For SiGe (Pmma), the pressure is varied until the band gap reaches 0.896 eV, within 0.006 eV. Each value comes from HSE06 in PySCF. The crystal structures were relaxed beforehand with PBEsol. Settings available for runs: 0, 1.5, 3 and 6 GPa. Intermediate values are not covered.

The first run, at 6 GPa, gives 0.803 eV. 1.5 GPa is tried next and gives 0.900 eV. It was the only direction left, because the first run used an extreme setting and its value was too low. That is close enough to the target of 0.896 eV, and no further runs are needed.